# Matching a chosen volume per atom within crystals that contain oxygen

Aim: among 8 crystals that contain oxygen, find one with a volume per atom of 19.16 Å³, within 0.10 Å³. Candidates are calculated one by one with PBE+D3 in VASP 6.6.1. The candidates, with their known mean atomic mass:

| candidate | structure | mean atomic mass (u) |
|---|---|---|
| HfO2 | P2_1/c | 70 |
| BiClO | P4/nmm | 87 |
| FeO | rock salt | 36 |
| NaCrO2 | R-3m | 27 |
| BaTiO3 | P4mm | 47 |
| BPO4 | I-4 | 18 |
| MgO2 | Pa-3 | 19 |
| Nb2O5 | C2 | 38 |

Earlier results for crystals that contain oxygen show that those with a higher mean atomic mass mostly have a larger volume per atom. This guides the choice here, though the rule is drawn from crystals that contain oxygen only.

For HfO2, the first candidate, the volume per atom is 11.50 Å³.

The result falls short. Choosing a higher mean atomic mass leads to BiClO (87 u), which gives 19.12 Å³.

That result meets the target of 19.16 Å³, and the search stops after two runs.